**The Fermi velocity of NbMo (Cmmm) as a function of the shear strain between [010] and [001]**

For NbMo (Cmmm), the goal is a Fermi velocity of 7.362 ×10⁵ m/s within 0.009 ×10⁵ m/s, and PBE calculations in FLEUR are used to find the shear strain between [010] and [001] that achieves it. Only the settings 0, +1.8, +3.6 and +5.4 % were available for the calculations, and any answer must be drawn from them.

The first run, at 0 %, gives 7.458 ×10⁵ m/s.

With the first run at a limit of the range and its value too high, the search could move in one direction only. It turned next to +3.6 %, and the result was 7.359 ×10⁵ m/s.

With 7.359 ×10⁵ m/s at +3.6 %, the target of 7.362 ×10⁵ m/s is met, and the search ends after two runs.